One of 11 crystals of space group P4mm is to be found whose transverse speed of sound is 3.2 km/s, to within 0.1 km/s. PET-OMat-S calculations in UPET 0.3.1 treat one candidate at a time. Known volumes per atom of the candidates, from earlier calculations:

```
candidate	volume per atom (Å³)
AlRhRuW	14.264
Ru4BiP	16.331
Nb2Cr2CN	11.578
Zr2TaWN2	14.709
Fe2Co3Pt3	13.011
HfFeCo3Ni3	11.951
TiAlCoIr	13.558
HfNb2WN2	13.593
Fe2Co3Pd3	12.895
KNaLi2Se2	22.964
Fe2Co3Ni3	11.002
```

Since earlier results for crystals of space group P4mm mostly pair a larger volume per atom with a lower transverse speed of sound, the search is guided by the volume per atom. Starting with Fe2Co3Pd3, the calculation gives 2.7 km/s. Too low, so next a crystal with a smaller volume per atom: Fe2Co3Ni3, at 11.002 Å³. It gives 3.1 km/s. With this result the target 3.2 km/s is met, and this crystal is the answer.